This entry tracks a search over pressure for Al12CuAgIr2 (P3m1). The target is a volume per atom of 13.86 Å³ within 0.10 Å³, and each run uses PBEsol in VASP 6.6.1. Runs can be done at 0, 5, 10, 15 and 20 GPa only.

The search starts at 10 GPa, which gives 14.64 Å³. Because pressure lowers the volume per atom, a value that is too high means stepping toward 15 GPa. Result: 14.21 Å³. From the last two runs, a linear estimate gives roughly 19.1 GPa. The closest setting that can be run is 20 GPa, and it yields 13.84 Å³. Close enough to 13.86 Å³. Done after three runs.